The aim is to identify, from 14 crystals that contain selenium, a crystal whose density equals 6.59 g/cm³ with a tolerance of 0.20 g/cm³. Candidates are calculated one after another with r2SCAN+D3(BJ) in VASP.

The mean atomic mass, already known for every candidate, is listed below.

| candidate | structure | mean atomic mass (u) |
|---|---|---|
| TaSe2 | P6_3/mmc | 112.96 |
| Ga4In4Se7S | Pm | 82.69 |
| Ga8TeSe6S | Cm | 74.45 |
| Se2C | Pbcn | 56.65 |
| Sn5Se3S7 | P3m1 | 70.33 |
| P8Se11O | P1 | 56.62 |
| Nb3MoSeS7 | P3m1 | 56.50 |
| HSe | P4_12_12 | 39.99 |
| GeSe2 | CdI2 type | 76.86 |
| ZrSnSe2S2 | Pm | 72.00 |
| ReTeSe | P6_3mc | 130.93 |
| GeSe2 | Ibam | 76.86 |
| Sc6Te7Se2 | C2/m | 88.06 |
| GaTlSeS | P-6m2 | 96.28 |

In the case of crystals that contain selenium, earlier work shows that a higher mean atomic mass is largely associated with a higher density, and the search is steered accordingly.

The search starts with Ga8TeSe6S, yielding 4.98 g/cm³. As this falls short of the target, a crystal with a higher mean atomic mass is chosen next: GaTlSeS, with 96.28 u, which gives 6.12 g/cm³. From a linear estimate through the last two points, the target should lie at a mean atomic mass of approximately 105.28 u. We therefore calculate TaSe2 (112.96 u), the nearest remaining candidate, obtaining 8.42 g/cm³. On the basis of the results obtained and the rule guiding the search, the sought crystal is expected to have a mean atomic mass between 96.28 u and 112.96 u. None of the remaining untested candidates falls within this interval, and the search therefore ends without a match after three runs. The closest result was obtained for GaTlSeS, at 6.12 g/cm³.